At which biaxial strain in the (010) plane does the volume per atom of LuTaO4 (C2/c) come to 11.83 Å³, within 0.01 Å³? We answer this with calculations using PBE in VASP. The settings available for the runs were -1.5, -1, -0.5 and 0 %, and no others.

The search begins at 0 %, with a result of 11.98 Å³. The value so far is too high. Since stretching a crystal usually gives it more volume, the next setting should lie on the side that corrects this, so we try -0.5 %, which gives 11.91 Å³. A straight line through the last two runs reaches the target at about -1.07 %. The nearest available setting is -1 %, which gives 11.83 Å³. With this result inside the tolerance, we can stop the search.